# Target volume per atom for NbN (I4_1md), varying the share of Nb replaced by Ta

Goal: find the share of Nb replaced by Ta at which the volume per atom of NbN (I4_1md) reaches 11.076 Å³, within 0.005 Å³. Calculations with SevenNet-0 in SevenNet 0.13.0 answer this. We can run at 0, 25, 50, 75 and 100 %, nothing in between.

First run at 25 % gives 11.054 Å³. Too low, with no direction known from one run. Second run at 75 %: 11.003 Å³. Following a straight line through the last two runs, about 3 % should hit the target. At 0 %, the nearest setting available, the result is 11.076 Å³. The search ends with this run, as the result lies within the tolerance.